Which of the crystals that contain arsenic has the wanted band gap

Using r2SCAN+rVV10 in VASP, we calculate the band gap of candidates from a set of 10 crystals that contain arsenic, one at a time, until one lies within 0.04 eV of 0.79 eV. The geometries come from an earlier relaxation with PBE. The table below lists the mean atomic mass of each candidate, which is already known.

```
candidate	mean atomic mass (u)
Ga5As3P2 (R3m)	64
VWAsC (R3m)	80
AlGa4As5 (R3m)	68
AlGa3InAs5 (R3m)	73
Al2In3As2P3 (Cm)	64
AlIn3As2P2 (R3m)	73
TaAs (WC type)	128
W2As3 (C2/m)	118
Na2LiAs3S6 (P2/m)	39
GaIn2As3 (I-4m2)	87
```

The choice is guided by what earlier results show for crystals that contain arsenic: where the mean atomic mass is higher, the band gap is mostly smaller.

Our first candidate, Al2In3As2P3, gives a band gap of 1.21 eV. That is too high, so we move to a crystal with a higher mean atomic mass: GaIn2As3, at 87 u. It gives 0.00 eV. Too low. We pick AlGa4As5, whose mean atomic mass is lower at 68 u, and obtain 0.79 eV. With this result, the crystal we were after has been found.